The search concerns 12 crystals of three elements. The aim is to find one with an effective hole mass of 1.923 mₑ ± 0.030 mₑ, calculating the candidates one at a time with PBEsol in the unnamed plane-wave code. For each candidate, the band gap is already available from previous calculations.

| candidate | band gap (eV) |
|---|---|
| KLuTe2 (I4/mcm) | 1.5 |
| Ga5AsP4 (R3m) | 1.2 |
| LuNbO4 (I4_1/a) | 3.7 |
| CdPbTe2 (Pmc2_1) | 0.6 |
| Hf2GeO6 (P-3m1) | 2.2 |
| Sc5AlN6 (P-6m2) | 0.7 |
| AlGa2Sb3 (I-4m2) | 0.4 |
| AlInP2 (I-42d) | 1.6 |
| MgZn4S5 (R3m) | 2.2 |
| LaTaO4 (Pbca) | 2.6 |
| Zn4PbSe5 (R3m) | 0.6 |
| RbLuTe2 (I4/mcm) | 1.6 |

Earlier results for crystals of three elements show that those with a larger band gap mostly have a larger effective hole mass. This guides the choice.

The search starts with Hf2GeO6, which gives 0.960 mₑ. The value lies below the target. Next comes LuNbO4, which has a larger band gap, namely 3.7 eV, and gives 1.920 mₑ. The result matches the target of 1.923 mₑ within the tolerance. This crystal is the one looked for.